Question: at which pressure does the density of ZnPtO3 (Cmcm) come to 9.806 g/cm³, within 0.020 g/cm³? I answer it with PBE calculations in VASP 6.6.1. Runs are possible at 0, 2, 4 and 6 GPa only.

I start at 0 GPa. It gives 9.521 g/cm³. The value so far is too low. Since pressure raises the density, I moved to 2 GPa, which gave 9.667 g/cm³. Drawing a straight line through the last two results, I expect the target at about 3.9 GPa. At 4 GPa, the nearest setting, the result is 9.800 g/cm³. That is within the tolerance, so I stop here.